Which of 11 films with (100) faces has a band gap of 2.138 eV, within 0.200 eV? We calculated the band gap one candidate at a time with r2SCAN in the unnamed code. Earlier calculations give the mean nearest-neighbour distance of each candidate, listed below.

| candidate | crystal structure | film | mean nearest-neighbour distance (Å) |
|---|---|---|---|
| LaCuAuGe2(100) | I-4m2 | 8.5 Å | 2.63 |
| AlGaO3(100) | C2/m | 11.9 Å | 1.80 |
| TiNi4Si2Ge(100) | – | 9 Å, Ti at the surface | 2.33 |
| ThNi2P2(100) | P4/nmm | 6.1 Å | 2.38 |
| ThGeO4(100) | I4_1/amd | 10.9 Å | 1.85 |
| Al2Pt(100) | I4/mcm | 15.2 Å | 2.57 |
| BaCu2PbO3(100) | – | 13 Å, Pb at the surface | 1.97 |
| In2CuAsSe2(100) | I-4m2 | 4.2 Å | 2.48 |
| Ti2BC(100) | P2_1/m | 8.7 Å | 2.01 |
| SiGeO4(100) | Cmmm | 9.2 Å | 1.76 |
| Al4GaSb5(100) | Imm2 | 4.3 Å | 2.61 |

In earlier results for films with (100) faces, the band gap was mostly smaller where the mean nearest-neighbour distance was larger. The search uses this as a guide.

For TiNi4Si2Ge(100), the first candidate, the band gap is 0.000 eV.

As this falls short of the target, we moved to ThGeO4(100), a crystal with a smaller mean nearest-neighbour distance (1.85 Å), which gives 4.369 eV.

Joining the last two results by a straight line suggests a mean nearest-neighbour distance of roughly 2.10 Å. The closest remaining candidate is Ti2BC(100), at 2.01 Å, which yields 0.000 eV.

A straight line through the last two results puts the target at a mean nearest-neighbour distance of about 1.93 Å. Of the remaining candidates, BaCu2PbO3(100) (1.97 Å) comes nearest, and it gives 1.241 eV.

Taken together, the results so far and the rule guiding the search place the wanted crystal at a mean nearest-neighbour distance between 1.85 Å and 1.97 Å, but none of the remaining untried candidates falls in that range. The closest result was that of BaCu2PbO3(100), at 1.241 eV, so the search ends here after four runs without a match.